The aim is to find, among 8 crystals of space group Amm2, a crystal with a minimum direct gap of 0.36 eV, accepted within 0.09 eV. Each candidate is calculated separately with PBEsol, using VASP 6.6.1.

The following table gives the formation energy of the candidates, as obtained in earlier calculations.

| candidate | formation energy (eV/atom) |
|---|---|
| Ca8Bi3PO2 | −1.61 |
| MgHfTiO5 | −3.26 |
| Sr2ScTaO6 | −3.24 |
| KYHf2S6 | −1.54 |
| Al4SbP3 | −0.39 |
| KLaHf2O6 | −3.40 |
| CaZn2CdO4 | −1.68 |
| LaNbPb2O6 | −2.27 |

Earlier results for crystals of space group Amm2 show that those with a higher formation energy mostly have a smaller minimum direct gap. The next candidate is chosen with this in mind.

The first candidate is Sr2ScTaO6, with a calculated minimum direct gap of 1.46 eV. The result is above the target. The search therefore moves to a crystal with a higher formation energy, LaNbPb2O6 (−2.27 eV/atom), which gives 2.72 eV. Contrary to the rule of thumb, LaNbPb2O6 lies further from the target than the previous candidate. This shows that the formation energy is not the only factor, and the search goes on. Because the value is too high, the search turns to Al4SbP3, which has a higher formation energy (−0.39 eV/atom). The calculation gives 0.40 eV. This value matches 0.36 eV within the tolerance, so this crystal is the one that was looked for.